### The ionisation energy across films with (110) faces and a match to the target

My goal was to find, among 9 films with (110) faces, one whose ionisation energy comes to 6.5 eV within 0.1 eV. I ran r2SCAN calculations in GPAW 26.7.0 for one candidate at a time. The structures themselves come from an earlier relaxation with PBE. The table below lists the band gap of each candidate, which I took from earlier calculations.

| candidate | crystal structure | film | band gap (eV) |
|---|---|---|---|
| InCuTe2(110) | I-42d | 6.7 Å | 0.7 |
| BP(110) | – | 10 Å, P at the surface | 0.8 |
| NaCl(110) | rock salt | 8.0 Å | 5.1 |
| ScAl2GaN4(110) | P4mm | 4.3 Å | 1.4 |
| TiSnSe4(110) | Imma | 5.3 Å | 0.7 |
| GaCuTe2(110) | I-42d | 4.3 Å | 1.4 |
| AgGaS2(110) | I-42d | 10.2 Å | 1.9 |
| CuInS2(110) | I-42d | 9.9 Å | 0.8 |
| SiSe2(110) | I-42d | 8.0 Å | 2.2 |

For films with (110) faces, previous results suggest that a larger band gap tends to mean a higher ionisation energy, and I picked candidates accordingly.

1. First up was NaCl(110), at 6.7 eV.
2. That was too high. I tried SiSe2(110) next, with a band gap of 2.2 eV, which is smaller, and found 6.5 eV.

So this one fits, and I did not need to look further.